The question for Ga5InN6 (P3m1) is at which biaxial strain in the (0001) plane its strain normal to the plane reaches 0.51 %, within 0.05 %. We answer it with PET-MAD-S 1.6 calculations in UPET 0.3.1. We cannot choose the setting freely, because runs are possible only at -1, -0.5, +0.5 and +1 %.

Our first run is at −0.5 %. It gives 0.25 %.
As a crystal that is stretched in a plane usually gets thinner across it, and the present value is too low, the search moves towards −1 %. With this setting we obtain 0.51 %.
This result is close enough to the target of 0.51 %, and the search stops after two runs.